For B2SbAs (R3m), the aim is a band gap of 1.750 eV, within 0.009 eV. The strain along [0001] under uniaxial stress is varied, and each setting is calculated with PBE0@PBE in GPAW. All calculations start from structures that had been relaxed with PBEsol. Calculations are available only at -3, -1.5, 0, +1.5 and +3 %.

A first run at 0 % gives 1.889 eV. This value is too high. One run does not show which way to move, so a second run is made at +3 %. It gives 1.749 eV. This meets the target of 1.750 eV within the tolerance. Two runs were needed in total. By interpolating between the runs, a value of precisely 1.750 eV is expected near +2.98 %.